A minimum direct gap to order: picking from films that contain selenium

One by one, 11 films that contain selenium can be calculated with PBE in VASP 6.6.1. The question is which of them has a minimum direct gap of 2.310 eV, within 0.070 eV.

Each candidate's mean nearest-neighbour distance has been calculated before. The values are as follows.

\begin{tabular}{lrrr}
\hline
candidate & crystal structure & film & mean nearest-neighbour distance (Å) \\
\hline
Y2SeO2(11-20) & P-3m1 & 3.8 Å & 2.265 \\
MgCd2SeS2(11-20) & P3m1 & 4.2 Å & 2.459 \\
Zn4CdSeS4(11-20) & R3m & 3.9 Å & 2.304 \\
Ca3Se2S(11-20) & P-6m2 & 10.2 Å & 2.819 \\
Pb3TeSe2(010) & C2/m & 13.4 Å & 2.950 \\
La2Se2S(11-20) & P-6m2 & 7.0 Å & 2.805 \\
Cd3Se2S(110) & Cmc2\_1 & 8.5 Å & 2.566 \\
BeCd2Se2S(010) & Imm2 & 12.3 Å & 2.352 \\
Mg3SnPb2Se6(010) & C2/m & 12.4 Å & 2.697 \\
Cd3TeSeS(010) & Imm2 & 6.6 Å & 2.621 \\
Li2Se(110) & antifluorite & 17.0 Å & 2.566 \\
\hline
\end{tabular}

A pattern from earlier results for films that contain selenium helps here: those whose mean nearest-neighbour distance is larger mostly have a minimum direct gap that is smaller.

1. The first candidate is Li2Se(110), with a minimum direct gap of 3.142 eV.
2. Since the result is too high, the search turns to Ca3Se2S(11-20), whose mean nearest-neighbour distance is larger at 2.819 Å. Its result is 2.284 eV.

This is the crystal the search was looking for, found after two runs.